## Screening crystals of space group Pm-3m that contain sulfur for a target shear modulus

The aim is to find which of 14 crystals of space group Pm-3m that contain sulfur has a shear modulus of 48.5 GPa, within 1.0 GPa. The shear modulus is calculated for one candidate at a time with PET-OMAD-S in UPET 0.3.1. Earlier calculations provide the volume per atom of all candidates. They are collected in the table below.

```
candidate  volume per atom (Å³)
Ca4S3O                   20.462
SrCa3S4                  23.502
Ca3GeS                   28.018
CaMg3S4                  18.776
Ca3MgS4                  21.231
Mg4Se3S                  19.526
Pb4SeS3                  26.430
Ba3SrS4                  30.724
Sc3PbS4                  19.367
CaPb3S4                  25.021
Y4PS3                    20.734
Sc4SN3                   12.590
Na8SeS3                  23.699
Sr4Te3S                  33.845
```

The candidates are crystals of space group Pm-3m that contain sulfur. For such crystals of space group Pm-3m that contain sulfur, earlier results link a larger volume per atom with a lower shear modulus in most cases. The choice relies on this link.

1. The search starts with Pb4SeS3, which gives 24.6 GPa.
2. The value falls short of the target, so the search moves to a smaller volume per atom. Ca3MgS4, at 21.231 Å³, gives 42.2 GPa.
3. Fitting a straight line to the last two points gives a target volume per atom near 19.370 Å³. Sc3PbS4, with 19.367 Å³, is the nearest candidate left and gives 37.9 GPa.
4. The value for Sc3PbS4 went the wrong way, which shows that volume per atom does not fully determine the result. The search continues. To bring the value up, CaMg3S4 is calculated next, with a smaller volume per atom of 18.776 Å³. It yields 48.9 GPa.

This crystal is the one that was looked for, and the search ends here.